The aim is to find the pressure at which Al6Cu2Rh (C2/m) has a lattice parameter b of 5.809 Å, within 0.010 Å. Method: r2SCAN in VASP 6.6.1. The search is limited to 0, 5, 10 and 15 GPa, as runs at other settings are not possible.

The search starts at 0 GPa, with a result of 5.928 Å. So far the result is too high. Because pressure usually shortens the lattice parameters, the search moves to 5 GPa, which gives 5.813 Å. This is within the tolerance of the target, so the search ends.